For CaCl2 (Pnnm), I need the thickness of a film with (010) faces that brings the minimum direct gap to 5.330 eV, within 0.004 eV. The runs use PBEsol in SIESTA 5.4.2. I have no settings other than 9.6, 12.8, 16 and 19.2 Å to work with.

First run, at 9.6 Å: 5.348 eV. Since the first run sat at an extreme setting and gave too high a value, only one direction is left to search. The next run used 12.8 Å. It gave 5.331 eV. This is close enough to 5.330 eV. The search ends after two runs.